### Finding a crystal with a given formation energy among crystals of space group C222

This study searches among 10 crystals of space group C222 for one with a formation energy of −2.04 eV/atom, to within 0.10 eV/atom, calculating candidates one by one with MACE-MPA-0 in MACE.

For each candidate, the volume per atom has been computed before. The following table lists these values.

| candidate | volume per atom (Å³) |
|---|---|
| TiAl8Ag3 | 18.1 |
| ScNb2AlO8 | 12.9 |
| TiGe2O6 | 18.0 |
| In3As2P | 28.6 |
| Zr2HfTiS8 | 23.0 |
| In8CuAg3 | 22.5 |
| NbAl6Mo2 | 15.8 |
| Si2GeO6 | 14.8 |
| Al8NiRhIr2 | 15.9 |
| Ge3Sn9O16 | 15.7 |

In earlier results for crystals of space group C222, candidates with a larger volume per atom have mostly had a higher formation energy. This is used here to narrow the choice. We begin with NbAl6Mo2, for which the calculation gives −0.23 eV/atom. The value is above the target. The next candidate therefore has a smaller volume per atom: ScNb2AlO8, at 12.9 Å³, gives −2.99 eV/atom. A straight line through the last two results puts the target at a volume per atom of about 13.9 Å³. Of the candidates left, Si2GeO6 (14.8 Å³) comes nearest, and it gave −2.55 eV/atom. To raise the value toward the target, we move to a larger volume per atom with Ge3Sn9O16, whose volume per atom is 15.7 Å³. Its result is −1.59 eV/atom. No untried candidate has a volume per atom between 14.8 Å³ and 15.7 Å³, which is the range that the results and the search rule point to. The nearest value found was −1.59 eV/atom, for Ge3Sn9O16. For this reason the search is closed without a match.